# Candidate search for a given volume per atom among crystals of space group P1

Target: a volume per atom of 18.353 Å³, within 0.600 Å³, among 9 crystals of space group P1. Candidates are calculated one at a time with PBEsol in the unnamed plane-wave code.

Candidates, with mean atomic mass as already known:

```
candidate       mean atomic mass (u)
Si6GeSn2C3                        43
ScAl3Ga4O12                       30
AlGa10InAs2P10                    54
Sn4P4IBr3                         80
CoCuAgRh                          83
Si3GeSnC                          48
In2Se2S                           84
ZrHf2Si3O12                       40
Zn2Cd3HgTe6                      120
```

The choice relies on earlier results for crystals of space group P1: where the mean atomic mass is higher, the volume per atom is mostly larger. First candidate: Si6GeSn2C3. Its volume per atom is 17.274 Å³. That is too low. Next comes a crystal with a higher mean atomic mass: Si3GeSnC, at 48 u. It gives 18.621 Å³. This is the crystal that was sought. The search ends.